Target: a change in volume per atom of 2.142 % within 0.090 %, among 11 cadmium-doped crystals. Each candidate is calculated in turn with PBEsol in VASP 6.6.1.

From previous calculations, the candidates have the following distances to the site's neighbours:

```
candidate     crystal structure                                                                 defect  mean distance to neighbours (Å)
Al2AsP                       Cm  Cd-doped, −3.6% biaxial strain in the (11-20) plane, cell of 36 atoms                             2.51
AlGaSbAs                   P3m1                                             Cd-doped, cell of 48 atoms                             2.68
CaTaAlO5                   C2/c                                             Cd-doped, cell of 32 atoms                             2.10
Ti2Ga2GeSn                 P4mm                                             Cd-doped, cell of 24 atoms                             2.82
Zn2SeS                      R3m                                             Cd-doped, cell of 28 atoms                             2.55
AlGa2In3P6                 P3m1                                             Cd-doped, cell of 36 atoms                             2.54
Al2InN3                    P3m1                                             Cd-doped, cell of 48 atoms                             2.17
AlGaAg2S4                   I-4                                             Cd-doped, cell of 40 atoms                             2.49
AlGaO3                      R3c                                             Cd-doped, cell of 40 atoms                             2.21
In3Ag3Hg2Te8                P-4                                             Cd-doped, cell of 32 atoms                             2.81
Ga2HgSe4                    I-4                                             Cd-doped, cell of 35 atoms                             2.64
```

Among cadmium-doped crystals, those with a larger distance to the site's neighbours have mostly had a smaller change in volume per atom in earlier results, which guides the search.

Cd-doped In3Ag3Hg2Te8 first. Its change in volume per atom comes out as −0.067 %.

Below the target, so a smaller distance to the site's neighbours is tried next. Cd-doped AlGaAg2S4, at 2.49 Å, gives 1.101 %.

A straight line through the last two results puts the target at a distance to the site's neighbours of about 2.20 Å. Nearest among those left is Cd-doped AlGaO3 (2.21 Å), giving 2.118 %.

Match found after three runs: this crystal meets 2.142 % within tolerance.